The aim was to find the biaxial strain in the (0001) plane at which the volume per atom of Pt2Rh (CdI2 type) reached 15.36 Å³ within 0.02 Å³. This was determined from PBE calculations in VASP. The grid of settings comprised 0, +0.75, +1.5 and +2.25 % only.

A first calculation was made at 0 % and gave 15.11 Å³.

Because stretching a crystal usually gives it more volume, and the result up to that point was too low, +0.75 % was chosen next. It gave 15.23 Å³.

From the last two points, a linear estimate put the target at roughly +1.56 %. The closest setting, +1.5 %, was used next and gave 15.35 Å³.

This agreed with the target of 15.36 Å³ within the tolerance, and no more runs were needed after three runs.